The target is a volume per atom of 17.838 Å³ for SiO2 (Fd-3m), with a tolerance of 0.200 Å³. The setting varied is the share of Si replaced by Ge. Each run uses rigid-ion Morse in LAMMPS 22 Jul 2025. Calculations are available only at 0, 25, 50, 75 and 100 %.

The search starts at 100 %. The result is 20.800 Å³. The first run used an extreme setting. Its value was too high. Only settings on one side remain. The next run uses 75 %. It gives 19.818 Å³. A linear estimate from the last two runs puts the target near 25 %. The closest setting that can be used is 25 %. The run there gives 17.926 Å³. This is within the tolerance. The search ends here.